A work function of 6.0 eV, within 0.1 eV, is sought among 12 films that contain oxygen. Candidates are calculated one after another with PBE in VASP. The table lists the candidates with their mean nearest-neighbour distance. The values come from earlier calculations.

| candidate | crystal structure | film | mean nearest-neighbour distance (Å) |
|---|---|---|---|
| NbWO4(100) | Cmmm | 3.5 Å | 1.9592 |
| CuO(101) | P4_2/mmc | 10.2 Å | 1.9011 |
| MnO(001) | rock salt | 6.7 Å | 2.2234 |
| Hf3W3Se2O10(010) | – | 10 Å, Se at the surface | 2.0737 |
| CeRuPO(100) | P4/nmm | 6.0 Å | 2.2733 |
| MoO2(100) | P4_2/mnm | 11.7 Å | 1.9781 |
| RhIrO4(010) | Cmmm | 9.7 Å | 1.9691 |
| Li2IrReO6(11-20) | R-3 | 7.7 Å | 1.8864 |
| Pr2O3(0001) | P-3m1 | 6.0 Å | 2.3753 |
| CoPtSeO(11-20) | R3m | 4.7 Å | 2.0196 |
| TiVO4(100) | Cmmm | 9.8 Å | 1.8689 |
| CoSbO4(100) | I-4m2 | 7.8 Å | 1.9152 |

The search was guided by earlier results for films that contain oxygen. In these, the work function is mostly smaller where the mean nearest-neighbour distance is larger.

The search begins with MoO2(100), which gives 4.7 eV.

This lies below the target. A smaller mean nearest-neighbour distance is needed. TiVO4(100) has 1.8689 Å and gives 6.0 eV.

This crystal is the one sought. The search needed two runs in total.